Finding the share of N replaced by F at which GeN2 (Pa-3) reaches a target lattice parameter a

Which share of N replaced by F gives GeN2 (Pa-3) a lattice parameter a of 4.694 Å? We accept results within 0.003 Å. The calculations use the unnamed code with r2SCAN. We can only run the calculation at 0, 3.12, 6.25 and 12.5 %. No other settings are available.

We begin with 0 % and obtain 4.678 Å.

We started at an extreme setting. The value there is too low. This leaves settings on one side only. Next comes 3.12 %, with a result of 4.694 Å. The result lies within the tolerance of the target value. We stop.